Strain along [001] under uniaxial stress required for a given density in BaTiO3 (cubic perovskite)

The aim is the strain along [001] under uniaxial stress giving BaTiO3 (cubic perovskite) a density of 5.955 g/cm³, within 0.004 g/cm³, found by rigid-ion Morse calculations in LAMMPS. Results are available solely for 0, +1.5, +3 and +4.5 %.

The first run, at 0 %, gives 6.039 g/cm³. The result is too high, and because stretching a crystal usually lowers its density, the correction points toward +1.5 %. The run there gives 6.013 g/cm³. A straight line through the last two runs reaches the target at about +4.8 %, and the nearest available setting, +4.5 %, gives 5.954 g/cm³. The target is reached at +4.5 %, with 5.954 g/cm³, after three runs.